## Tuning the band gap of NaSi2N3 (Cmc2_1) by strain along [010] under uniaxial stress

Goal: a band gap of 4.400 eV for NaSi2N3 (Cmc2_1), within 0.004 eV, by choice of strain along [010] under uniaxial stress. The runs are done with PBE in CP2K. Structure relaxation was done separately, with PBEsol, before these runs. Only the settings -2.4, -1.6, -0.8 and 0 % are available for runs.

At -2.4 %, the first calculation yields 4.455 eV.

The first result, taken at an end of the range, was too high. This leaves only one direction open. Running with -1.6 % gives 4.429 eV.

A straight line through the last two points hits the target at about -0.71 %. At -0.8 %, the closest available, we obtain 4.401 eV.

This falls within the tolerance. The search is complete after three runs.